My aim was to find the biaxial strain in the (0001) plane for which the density of Si3Ge5 (R3m) comes to 4.194 g/cm³ with an accuracy of 0.010 g/cm³. I did this with Tersoff in LAMMPS. Only -1.5, 0, +1.5 and +3 % could be used as settings in my runs.

The first calculation was at 0 %, and the result was 4.299 g/cm³.

Because stretching a crystal usually lowers its density, and my value was too high, I tried +1.5 % next and obtained 4.199 g/cm³. That is close enough to the target of 4.194 g/cm³, and the search ended after two runs.